For MgO (rock salt), the minimum direct gap depends on the shear strain between [110] and [001]. The search seeks a minimum direct gap of 4.609 eV, within 0.010 eV. The calculations use Quantum ESPRESSO with PBEsol. Calculations are available only at 0, +1.5, +3 and +4.5 %.

The first run is made at +3 %. The result is 4.513 eV. This falls short of the target. A second run is needed to find the direction. At +4.5 %, the value is 4.445 eV. A linear estimate from the last two runs puts the target near +0.9 %. The closest setting is +1.5 %, which gives 4.576 eV. The target is still further on. The next run is made at 0 %. It gives 4.634 eV. Neither 0 % nor +1.5 % gives a result within the tolerance, although the target of 4.609 eV lies between them. They are neighbouring settings. The closer value, 4.634 eV, belongs to 0 %. A straight line between the two results reaches the target at about +0.6 %.